The lattice thermal conductivity at 300 K of La2SO2 (P-3m1) is to be brought to 7.11 W/(m K), within 0.30 W/(m K), by choice of the biaxial strain in the (0001) plane. Runs at several settings are calculated with PBEsol in VASP. Runs can be performed at the following settings only: 0, +1.5, +3 and +4.5 %.

A starting run at 0 % yields 11.59 W/(m K). Too high a value was returned by the first run, made at an extreme setting. This left settings on a single side, of which +3 % was taken next. It gave 7.03 W/(m K). With this, the target of 7.11 W/(m K) is met within the tolerance, and the search is ended. By interpolation between runs, the exact value of 7.11 W/(m K) corresponds to about +2.95 %.